## Screening crystals of three elements by shear modulus

This part looks for a crystal among 9 crystals of three elements whose shear modulus is 36.6 GPa, with a tolerance of 1.0 GPa. Candidates are calculated one after the other with MACE-MPA-0+D3(BJ), using MACE 0.3.16. Earlier calculations give the volume per atom for every candidate, as shown in the following table.

```
candidate,volume per atom (Å³)
Ga4TeSe3 (Cm),25.7
HfPt2Se6 (C2/m),22.4
MgZnSe2 (P3m1),24.5
Ga2SeS4 (C2/m),22.4
GaAlP2 (Pmn2_1),20.3
Ca3ZnO4 (Pm-3m),12.8
Ga2Se2S3 (C2/m),22.7
Al4AsN3 (P-43m),12.6
NaAgO (P4/mmm),15.4
```

Earlier results for crystals of three elements show that those with a larger volume per atom mostly have a lower value of the shear modulus. This was used to guide the choice of candidates. The first candidate is Ga2Se2S3, and its shear modulus comes out as 15.1 GPa. The value is too low. The next choice is therefore NaAgO, which has a smaller volume per atom of 15.4 Å³, and its result is 33.2 GPa. A straight line through the two latest results points to a volume per atom near 14.0 Å³. The remaining candidate closest to this is Ca3ZnO4 (12.8 Å³). The calculation yields 77.2 GPa. At this point the search has to end. The results so far, read together with the rule we followed, point to a volume per atom somewhere between 12.8 Å³ and 15.4 Å³, but there is no candidate left to try in that interval. Of the three runs, the one for NaAgO came nearest, giving 33.2 GPa.